## Density of AlGaO3 (R3m) as a function of biaxial strain in the (0001) plane

The aim here is to find the biaxial strain in the (0001) plane at which AlGaO3 (R3m) has a density of 4.81 g/cm³, give or take 0.01 g/cm³. Each run uses rev-vdW-DF2 in VASP. For this, the options are 0, +0.5, +1 and +1.5 %, with nothing outside that list.

We start at +0.5 %, which gives 4.67 g/cm³. This is too low, and the right direction is not yet known. At 0 %, the second run gives 4.65 g/cm³. The last step went the wrong way, so the next run is at +1 %, on the other side. It gives 4.72 g/cm³. The result moved toward the target without reaching it, so +1.5 % comes next. It gives 4.81 g/cm³. That is within tolerance of the target, so the search stops here after four runs.